**Biaxial strain in the (0001) plane and the lattice thermal conductivity at 300 K of Al2O3 (R-3c)**

This section determines the biaxial strain in the (0001) plane at which the lattice thermal conductivity at 300 K of Al2O3 (R-3c) reaches 45.20 W/(m K), within 0.90 W/(m K), using PBEsol calculations in VASP 6.6.1. Runs can be carried out at -2, -1, 0, +1 and +2 %, and at no other setting.

The opening run is made at 0 % and gives 35.12 W/(m K).

The value is below the target, but one result cannot show how the setting should change. A second run at −2 % gives 44.93 W/(m K).

With the result inside the tolerance, the search is complete after two runs.